# Finding the biaxial strain in the (010) plane at which WMoO6 (Pmn2_1) reaches a given effective hole mass

We seek the biaxial strain in the (010) plane at which WMoO6 (Pmn2_1) has an effective hole mass of 2.04 mₑ, to within 0.01 mₑ. The effective hole mass is calculated with rev-vdW-DF2 using VASP. Consider only -1, 0, +1 and +2 %, since runs at any other setting are not possible here.

The run at 0 % returns 1.85 mₑ. Too low. To learn which way to move, a second run follows at +1 %, giving 1.90 mₑ. Right direction, too small a step. At +2 % the calculation gives 2.04 mₑ. The result is within the tolerance of the target value, so no further run is needed. The search took three runs.

The following table lists each run in turn, from first to last.

<table>
<tr><th>strain (%)</th><th>hole mass (mₑ)</th></tr>
<tr><td>0</td><td>1.85</td></tr>
<tr><td>1</td><td>1.90</td></tr>
<tr><td>2</td><td>2.04</td></tr>
</table>